At which thickness of a film with (001) faces does the mean nearest-neighbour distance of TiCu4S4 (I-42m) reach 2.2231 Å, within 0.0050 Å? Calculations with PBE in GPAW answer this. The possible settings are 5.3, 10.7, 16 and 21.4 Å. Values between them were not calculated.

At 10.7 Å, the first result is 2.2994 Å. This is too high. One run does not show which way to go. A second run is made at 16 Å. It gives 2.3086 Å.

The last run moved further from the target. The search turns to 5.3 Å. This yields 2.2224 Å. The value is within the tolerance of the target, so the search stopped.